**Among crystals that contain nitrogen, one crystal with the wanted band gap**

The task is to find, among 10 crystals that contain nitrogen, one whose band gap equals 1.050 eV to within 0.080 eV. Candidates are calculated one after another with HSE06, using the unnamed code. All structures entered the calculations already relaxed, the relaxation having been done with PBE. As a guide, the following table gives the mean atomic mass of each crystal, already known.

| candidate | mean atomic mass (u) |
|---|---|
| WN (wurtzite) | 98.92 |
| YAlIn2N4 (I4/mmm) | 50.19 |
| Sc2GaN3 (Immm) | 33.61 |
| Al2In3N5 (R3m) | 46.85 |
| Hf3Pb3N8 (Imm2) | 90.65 |
| Ga2PN (R3m) | 46.11 |
| GaInAsN (Cm) | 68.37 |
| Nb3V2N5 (C2/m) | 45.06 |
| NbN (rock salt) | 53.46 |
| GaN (wurtzite) | 41.87 |

Earlier results for crystals that contain nitrogen show that those with a higher mean atomic mass mostly have a smaller band gap, and this guides the choice among the candidates.

The first calculation, for WN, yields 0.000 eV.

The result falls short of the target, and the search turns to a lower mean atomic mass. The choice is GaInAsN, at 68.37 u, which yields 0.000 eV.

Too low, then. Moving to a lower mean atomic mass leads to Al2In3N5 (46.85 u), for which the calculation returns 1.400 eV.

The target should lie near a mean atomic mass of 52.23 u, by a straight line through the last two results. NbN has 53.46 u, the nearest value left. The calculation gives 0.000 eV.

Linear estimation gives a mean atomic mass of about 48.50 u for the target. Among the candidates left, YAlIn2N4 lies nearest at 50.19 u, and its result is 1.028 eV.

This is the crystal the search was meant to find, and it took five runs to reach it.